### Screening crystals of three elements for a target maximum zone-centre phonon frequency without LO shift

The search covers 10 crystals of three elements. Sought: a maximum zone-centre phonon frequency without LO shift of 569.58 cm⁻¹ within 10.00 cm⁻¹, calculated with PBEsol in the unnamed plane-wave code, one candidate per run.

Mean nearest-neighbour distance of each candidate, from earlier calculations:

| candidate | structure | mean nearest-neighbour distance (Å) |
|---|---|---|
| ScIrSb | P-62m | 2.7209 |
| Al5InAs6 | P31m | 2.4664 |
| ZrGeO4 | P2_1/c | 1.9001 |
| NbMoN2 | P-6m2 | 2.1813 |
| CdSn4Se5 | I4/m | 2.8749 |
| NbMo3N4 | P4/mmm | 2.1401 |
| CsVBr3 | P6_3/mmc | 2.8257 |
| Li2CuO2 | Immm | 1.9371 |
| CaRu4Sn6 | I-42m | 2.6500 |
| Cd2SnO4 | Pbam | 2.1316 |

The choice of candidate relies on earlier results for crystals of three elements, in which a larger mean nearest-neighbour distance mostly came with a lower maximum zone-centre phonon frequency without LO shift.

The first candidate, CdSn4Se5, gives 136.57 cm⁻¹.

Since the value is below the target, NbMo3N4 follows, with its smaller mean nearest-neighbour distance of 2.1401 Å. It gives 575.11 cm⁻¹.

Search complete after two runs: NbMo3N4, with 575.11 cm⁻¹.